The aim of this experiment is to find the pressure at which ScAg (CsCl type) has a product of resistivity and mean free path of 9.358 ×10⁻¹⁶ Ω m², with a tolerance of 0.030 ×10⁻¹⁶ Ω m². The runs use r2SCAN in the unnamed plane-wave code. Within this protocol, a run can be made at each of 0, 2.5, 5, 7.5 and 10 GPa, and at no setting outside this list.

We begin at 0 GPa, which yields 9.852 ×10⁻¹⁶ Ω m². The value obtained at the extreme setting used first is too high. This leaves only the settings on one side to be examined, beginning with 2.5 GPa, for which the calculation gives 9.729 ×10⁻¹⁶ Ω m². The last two runs, joined by a straight line, point to roughly 10.0 GPa. The closest setting that can be used is 10 GPa, and it yields 9.352 ×10⁻¹⁶ Ω m². The deviation from the target is now within the tolerance. The search therefore ends after three runs.